### Finding the biaxial strain in the (110) plane that gives SrVO3 (cubic perovskite) a target strain normal to the plane

Problem: find the biaxial strain in the (110) plane for which the strain normal to the plane of SrVO3 (cubic perovskite) is 0.811 %, within 0.200 %. Method: calculations with PBEsol, carried out in VASP. We are restricted to runs at -2.4, -1.2, +1.2 and +2.4 %.

A first run is made at +1.2 %, and it gives −0.771 %. The value so far is too low. Since a crystal that is stretched in a plane usually gets thinner across it, the next setting to try is −2.4 %, which gives 1.669 %.

A linear estimate based on the last two runs gives about −1.1 %. Running at the nearest setting, −1.2 %, yields 0.810 %. The search is therefore complete after three runs, with the result within the tolerance.